The target is a minimum direct gap of 3.22 eV for Sr2HfTiO6 (P4/mmm), within 0.02 eV. I varied the pressure and calculated each setting with SCAN in VASP. I took structures that had already been relaxed with PBE. Any run would have to use one of 0, 5, 10, 15 and 20 GPa.

The first run, at 0 GPa, gives 2.92 eV. Since the first run already used a setting at the end of the range, there was nowhere to go but back. Its value had been too low. I moved to 10 GPa. That run gives 3.09 eV. The direction was right, the distance too short. The next run, at 20 GPa, gives 3.22 eV. That is within the tolerance, so the search stops here.